The target is a mean nearest-neighbour distance of 2.777 Å ± 0.007 Å for Nb (bcc). The required thickness of a film with (110) faces is found from PBE runs in CP2K 2026.2. The accessible settings are restricted to 4.7, 9.4, 14 and 18.7 Å.

We begin at 4.7 Å and obtain 2.695 Å. Since the first run used an end setting and fell short, the remaining candidates lie on one side only. The next run, at 14 Å, gives 2.811 Å.

Between 4.7 Å and 14 Å lies the target, and at 9.4 Å, between them, the value is 2.776 Å. This is within tolerance of the target, and no further runs are needed.

Below, each run is listed in the order in which it was made.

```
thickness (Å)  mean nearest-neighbour distance (Å)
4.7                                          2.695
14                                           2.811
9.4                                          2.776
```